The task is to find the share of Cl replaced by Br at which Cs2TeCl6 (Fm-3m) has an electronic permittivity of 3.548, to within 0.040. Calculations with PBEsol, run in VASP, are used for this. The setting can take only the values 0, 16.7, 50, 83.3 and 100 %, and each run uses one of these.

We begin at 50 %, which yields 3.786. This is too high. One run does not show which direction to take, so a second run is made at 100 %, giving 4.231. A linear estimate gives about 23 %. The next run uses the nearest available setting, 16.7 %, and yields 3.521. The target is reached within the tolerance after three runs, and the search ends here.